# Tuning the band gap of Sb4Te2SeS3 (single layer) by strain along the line at right angles to a shortest lattice vector under uniaxial stress

This section records a search for the strain along the line at right angles to a shortest lattice vector under uniaxial stress at which the band gap of Sb4Te2SeS3 (single layer) equals 0.608 eV to within 0.010 eV. All runs used PBE+D3(BJ) in CP2K 2026.2. I had relaxed the crystal structures with PBEsol before these calculations. I can only run the calculation at the following settings: -2.4, -1.2, 0, +1.2 and +2.4 %.

A first calculation at 0 % gives 0.661 eV. Too high, but from one run alone I could not tell which way to move. A second run at +1.2 % gives 0.603 eV. I accepted this value, since it lies within the tolerance, and made no further runs.